Question: at which biaxial strain in the (100) plane does the strain normal to the plane of ZrGeO4 (I4_1/a) reach -1.1 %, within 0.1 %? We answer this with rigid-ion Morse calculations in LAMMPS. Runs are only possible at -1.6, -0.8, +0.8 and +1.6 %.

The search begins at -0.8 %, with a result of 0.5 %. The search stands at a value that is too high. It is known that a crystal that is stretched in a plane usually gets thinner across it. Following that, the next setting is +1.6 %. It gives -1.1 %. This value is close enough to the target of -1.1 %. The search took two runs.